Using PBE in VASP 6.6.1, I search for the share of S replaced by Te that gives PbS (rock salt) a density of 7.32 g/cm³, with a tolerance of 0.03 g/cm³. The workflow only runs at a fixed set of settings, so I can choose among 0, 25, 50, 75 and 100 % and no other values.

The first run, at 50 %, gives 7.53 g/cm³. The value is above the target. With a single run I cannot tell which direction lowers it, so I try 100 % next and get 7.85 g/cm³. From the last two runs, a linear estimate gives roughly 17 %. I use 25 %, as close as the settings allow, and get 7.41 g/cm³. The straight line through the last two results crosses the target at about 10 %. At the nearest setting, 0 %, I get 7.31 g/cm³. The search is complete after four runs, as the result falls within the tolerance.